Which of 8 sheets that contain hafnium reaches an ionisation energy of 9.031 eV within 0.070 eV? I address this with rVV10 calculations in VASP, one candidate after another.

The table gives the band gap of every candidate, as obtained in earlier calculations.

```
candidate           form  band gap (eV)
HfSe2           2 layers           0.53
HfTiGe2Te8  single layer           0.46
HfIn2Se3    single layer           0.51
Hf2TiSe4S2  single layer           0.21
Hf4SeS7     single layer           1.14
Hf2SeS3     single layer           0.95
HfS2        single layer           1.34
HfW2O8      single layer           3.75
```

For sheets that contain hafnium, earlier results indicate that the ionisation energy is mostly higher where the band gap is larger. This guides my choice.

I start with HfIn2Se3, whose ionisation energy comes out as 4.274 eV.

The result falls short of the target. I therefore choose HfW2O8, whose band gap is larger at 3.75 eV, and obtain 9.014 eV.

This crystal matches the target of 9.031 eV within the tolerance, so it is the one I was looking for. The search took two runs.